**Finding the biaxial strain in the (001) plane that gives CeDyFe2Si2 (P4mm) a prescribed density**

The question to be answered is at which biaxial strain in the (001) plane the density of CeDyFe2Si2 (P4mm) reaches 7.228 g/cm³, within 0.008 g/cm³. It is answered by calculations with PET-OMat-S in UPET 0.3.1. The settings at which a calculation may be performed are restricted to -1, -0.5, 0, +0.5 and +1 %.

The first run, at −1 %, gives 7.379 g/cm³.

It is known that stretching a crystal usually lowers its density. With the current value too high, the setting is therefore moved to −0.5 %, and 7.343 g/cm³ is obtained.

From a linear estimate based on the last two results, the target should be reached near +1.10 %. The run is therefore made at +1 %, the closest setting available, and 7.226 g/cm³ is obtained.

This value is accepted, as it lies within the tolerance of the target.